The share of P replaced by As that gives CaAgP (P-62m) a chosen mean nearest-neighbour distance

The mean nearest-neighbour distance of CaAgP (P-62m) should come to 2.84 Å, within 0.01 Å. The share of P replaced by As that achieves this is sought with PET-MAD-S 1.6 in UPET. At 0, 33.3, 66.7 and 100 % a run is possible, and at no other setting.

Starting at 0 % yields 2.77 Å.

Run one took an extreme setting and fell short. Settings on one side are all that is left. Trying 33.3 % gives 2.79 Å.

That step moved toward the target, not far enough. A run at 66.7 % yields 2.80 Å.

The change helped but did not suffice. At 100 %, further along, the value is 2.84 Å.

Here the search ends, since the result is within the tolerance.